# Worked example: searching films that contain niobium for a target density of states near the Fermi level

Here is a search problem. Which of these 10 films that contain niobium has a density of states near the Fermi level of 0.487 states/eV per atom to within 0.020 states/eV per atom? We answer it with the unnamed plane-wave code at the PBEsol level, one candidate after another. Here is the mean nearest-neighbour distance of each candidate, taken from earlier calculations.

| candidate | crystal structure | film | mean nearest-neighbour distance (Å) |
|---|---|---|---|
| NbW2CN2(100) | C2 | 6.1 Å | 2.07 |
| Ta2Nb6Ru(101) | – | 9 Å, Ta at the surface | 2.65 |
| NbW2SiGe5(010) | Cm | 7.0 Å | 2.59 |
| TaNbSe8(100) | P422 | 5.9 Å | 2.44 |
| TaNbC2(010) | C2/m | 7.9 Å | 2.14 |
| NbGe2(11-20) | P6_222 | 3.3 Å | 2.49 |
| Ta2Nb3CN4(110) | I4/mmm | 6.6 Å | 2.11 |
| TiNbB2(010) | Amm2 | 4.9 Å | 2.03 |
| Nb8Au(100) | I4/mmm | 4.8 Å | 2.69 |
| TaNbAl6(010) | C2/m | 3.8 Å | 2.65 |

Among films that contain niobium, a larger mean nearest-neighbour distance has mostly gone with a higher density of states near the Fermi level in earlier results, which tells us where to look. Starting with Nb8Au(100), we get 0.895 states/eV per atom. That's above the target. Next is TaNbC2(010), whose mean nearest-neighbour distance is smaller at 2.14 Å, and it gives 0.502 states/eV per atom. This crystal meets the target, and we have found it after two runs.